### Picking a crystal by its elastic constant C11 from crystals that contain indium

Among 11 crystals that contain indium, which reaches an elastic constant C11 of 90.6 GPa to within 8.0 GPa? SevenNet calculations with SevenNet-0, one candidate at a time, will tell. The mean nearest-neighbour distance of each candidate is known from earlier calculations:

| candidate | mean nearest-neighbour distance (Å) |
|---|---|
| Sc2InBiN4 (P4/mmm) | 2.360 |
| AlInS3 (P6_3/mmc) | 2.441 |
| InPt3 (Cu3Au type) | 2.866 |
| ScIn3 (Cu3Au type) | 3.211 |
| MnInAsSe (R3m) | 2.607 |
| In2SbP (P-4m2) | 2.682 |
| InAuBi (P4/nmm) | 2.962 |
| InCuO2 (P6_3/mmc) | 1.939 |
| CaInAsSe (R3m) | 2.740 |
| InAu2Sb (P-6m2) | 2.888 |
| ScInO3 (R-3c) | 2.073 |

Guide for the choice: in earlier results for crystals that contain indium, the elastic constant C11 was mostly lower where the mean nearest-neighbour distance was larger. Starting with In2SbP, the elastic constant C11 comes out at 58.8 GPa. Below the target. Next is MnInAsSe, whose mean nearest-neighbour distance is smaller at 2.607 Å, with a result of 74.1 GPa. The result is below the target. We move to a smaller mean nearest-neighbour distance and take Sc2InBiN4 (2.360 Å), which gives 301.1 GPa. A straight line through the last two results puts the target at a mean nearest-neighbour distance of about 2.589 Å. Nearest among the rest is AlInS3 (2.441 Å), which gives 95.7 GPa. This is the crystal that was looked for. Total: four runs.